Which of 10 crystals of space group P2_1/c has a formation energy of -0.369 eV/atom, within 0.080 eV/atom? We calculate the formation energy one candidate at a time with SevenNet-0 in SevenNet.

The table below gives the volume per atom of each candidate, taken from earlier calculations.

\begin{tabular}{lr}
\hline
candidate & volume per atom (Å³) \\
\hline
La2MgTiO6 & 12.5 \\
ZrSnO4 & 13.0 \\
Mg3As2O8 & 13.9 \\
LuScAl2S6 & 20.2 \\
LuScAl2Se6 & 23.7 \\
TaPO & 14.5 \\
LuScAl2O6 & 11.3 \\
TiGeO4 & 10.2 \\
MgCoTe4 & 24.8 \\
HfZn2SiO6 & 10.0 \\
\hline
\end{tabular}

Among crystals of space group P2_1/c, a larger volume per atom has mostly gone with a higher formation energy in earlier results, which helped direct the search. The first candidate is HfZn2SiO6, whose formation energy comes out as -2.328 eV/atom. With the result too low, the search moves to LuScAl2S6, whose volume per atom of 20.2 Å³ is larger, and obtains -1.390 eV/atom. Since the result lies below the target, we turn to a crystal with a larger volume per atom, namely MgCoTe4 (24.8 Å³), which yields -0.348 eV/atom. Its value matches the target of -0.369 eV/atom within the tolerance, so this crystal is the one the search was looking for.